# Selection by mean nearest-neighbour distance within a set of crystals that contain gallium

The goal is to find, among 9 crystals that contain gallium, a crystal with a mean nearest-neighbour distance of 2.4254 Å. A deviation of 0.0300 Å is accepted. The mean nearest-neighbour distance of each candidate is computed separately with BLYP in VASP 6.6.1. The table below lists the mean atomic mass of each candidate, which is already known.

| candidate | structure | mean atomic mass (u) |
|---|---|---|
| Ga4SbAs3 | P-43m | 78.18 |
| GaAlN2 | P3m1 | 31.18 |
| AlGaO3 | Cc | 28.94 |
| GaAs | zinc blende | 72.32 |
| Al2GaN3 | P-3m1 | 27.62 |
| Ca3Ga | Fm-3m | 47.49 |
| Al3GaO6 | R3 | 24.67 |
| LiGaC | half-Heusler | 29.56 |
| GaP | wurtzite | 50.35 |

Among crystals that contain gallium, a higher mean atomic mass mostly goes with a larger mean nearest-neighbour distance. The search uses this rule to choose the next candidate.

1. Candidate one is Ga4SbAs3. Its calculated mean nearest-neighbour distance is 2.5842 Å.
2. The target is lower than this result. A candidate with a lower mean atomic mass is therefore chosen. GaAs, at 72.32 u, gives 2.5417 Å.
3. A straight line through the last two results puts the target at a mean atomic mass of about 56.28 u. Of the crystals left, GaP comes nearest with 50.35 u, and it gives 2.4228 Å.

This matches the target of 2.4254 Å within the tolerance. It is the crystal that was sought.